The question is which strain along [010] under uniaxial stress gives YSc4In2N7 (Cm) a density of 5.83 g/cm³, to within 0.01 g/cm³. I answered it with PBEsol calculations in VASP. Runs are only available at 0, +1.2, +2.4 and +3.6 %.

At 0 % the result is 5.87 g/cm³.

The value is too high, and since stretching a crystal usually lowers its density, the next run uses +1.2 %. It gives 5.83 g/cm³. 5.83 g/cm³ at +1.2 % is close enough to 5.83 g/cm³. That took two runs.